**Searching crystals that contain nitrogen for a chosen minimum direct gap**

This search runs through 14 crystals that contain nitrogen, one RPBE calculation in SIESTA 5.4.2 at a time, until a minimum direct gap of 0.664 eV, within 0.100 eV, turns up. A prior relaxation with PBEsol fixes the crystal structures used here. We already know the mean atomic mass for all candidates. Here are the values.

| candidate | mean atomic mass (u) |
|---|---|
| Y6ScAlN8 (C2/m) | 45 |
| Ga3In2BN6 (P3m1) | 44 |
| Ga2InBN4 (Cm) | 40 |
| GaInN2 (Pmn2_1) | 53 |
| Al5InN6 (P3m1) | 28 |
| Al2InBN4 (Cm) | 29 |
| YAl7N8 (Cmmm) | 24 |
| Sn3N4 (P31c) | 59 |
| Sc2InN3 (C2/m) | 41 |
| MgGeN2 (P3m1) | 31 |
| ScGa2B3N6 (Cm) | 25 |
| Sn3N4 (P6_3/m) | 59 |
| ZnGeN2 (P2_1/c) | 42 |
| Sc3BN4 (Pm) | 25 |

Earlier data on crystals that contain nitrogen suggest that the mean atomic mass and the minimum direct gap move apart: a higher mean atomic mass mostly comes with a smaller minimum direct gap. The choice of candidates follows this.

The search starts with Sn3N4 (P31c). Its minimum direct gap is 0.519 eV.

To raise the value, we try GaInN2, with a mean atomic mass of 53 u, which is lower. It returns 0.624 eV.

That matches the target of 0.664 eV, and the search ends after two runs.